**How to set the strain along [0001] under uniaxial stress so that InAlN2 (P3m1) reaches a chosen maximum zone-centre phonon frequency without LO shift**

At what strain along [0001] under uniaxial stress does InAlN2 (P3m1) reach a maximum zone-centre phonon frequency without LO shift of 702.48 cm⁻¹, to within 2.00 cm⁻¹? Calculations with PET-OMat-S in UPET 0.3.1 can settle this. You can't pick an arbitrary value here. Runs are possible only at -1, 0, +1 and +2 %.

I started at +2 %, which gives 672.51 cm⁻¹. The first run already used the setting at the end of the range, and the value came out too low. That leaves only the settings on one side to try, so the next run was +1 %. It gave 683.91 cm⁻¹. A linear estimate from the last two runs says about −0.6 %. So the next run is at −1 %, the nearest available, giving 703.55 cm⁻¹. That is within the tolerance, so the search stops here.

The table below lists every run from above in the order it was carried out.

```
strain (%),"max. phonon at Γ, no LO shift (cm⁻¹)"
2,672.51
1,683.91
-1,703.55
```